For Al2SbP (R3m), the question is which biaxial strain in the (0001) plane gives a volume per atom of 24.428 Å³, within 0.080 Å³. Calculations with PBE, run in GPAW 26.7.0, are used to answer it. The data set covers the settings -2, -1, 0, +1 and +2 % and no others.

The search starts at 0 %, and the value there is 25.217 Å³. Because stretching a crystal usually gives it more volume, a result that is too high tells us which side to search on. The next run uses -1 % and gives 24.839 Å³. Drawing a straight line through the last two points gives about -2.1 % for the target. The nearest setting we can use is -2 %. It gives 24.465 Å³. Since this lies within the tolerance, the search is finished.